Using UPET with PET-OMat-S, I searched for the strain along [010] under uniaxial stress at which the mean nearest-neighbour distance of AgPtMo2 (Pmm2) comes to 2.7396 Å, within 0.0020 Å. The runs are limited to the following settings: -3.6, -2.4, -1.2 and 0 %.

Starting point 0 %, result 2.7447 Å. Stretching a crystal usually moves its atoms apart. Given that the value is too high, −1.2 % is the sensible next setting, and it gives 2.7395 Å. That is within the tolerance, so the search stops here.